We look for a crystal among 10 crystals that contain scandium with an effective hole mass of 1.1 mₑ, to within 0.1 mₑ. Each run covers one candidate, with LDA in VASP.

For each candidate, the band gap from earlier calculations is listed below.

| candidate | band gap (eV) |
|---|---|
| Sc6GaInN8 (Immm) | 0.456 |
| ScBiSb2Te6 (Pm) | 0.343 |
| LuScAl2O6 (P-3m1) | 4.138 |
| ScAl4GaN6 (P3m1) | 2.637 |
| ScPtSb (half-Heusler) | 0.702 |
| Sc3AlInN5 (R3m) | 0.759 |
| Y2Sc6AlInN10 (P1) | 0.360 |
| Y2ScGaN4 (R-3m) | 0.440 |
| ScAl2GaN4 (P3m1) | 2.822 |
| Lu2ScGaS6 (P-6m2) | 0.606 |

For crystals that contain scandium, earlier results link a larger band gap mostly to a larger effective hole mass. The next candidate is chosen accordingly.

Run 1, Sc3AlInN5: 0.6 mₑ. Below target. The next candidate, ScAl2GaN4, has a larger band gap of 2.822 eV and gives 0.9 mₑ. This is too low, so next is a crystal with a larger band gap: LuScAl2O6, with 4.138 eV. It gives 1.1 mₑ. The target of 1.1 mₑ is met, and the search ends with this crystal.